Using UPET 0.3.1 with PET-OMat-S, I looked for the biaxial strain in the (0001) plane at which the density of MoN (WC type) came to 8.668 g/cm³, allowing a deviation of 0.030 g/cm³. Runs were possible at -3, -1.5, 0, +1.5 and +3 % and at no other settings.

The first run, at 0 %, gave 8.975 g/cm³. With the result too high, I used the fact that stretching a crystal usually lowers its density to pick the side of the next step. +1.5 % gave 8.822 g/cm³.

Drawing a straight line through the last two results put the target at roughly +3.0 %, so I ran the closest available setting, +3 %. It gave 8.666 g/cm³. The result was within the tolerance, which ended the search after three runs.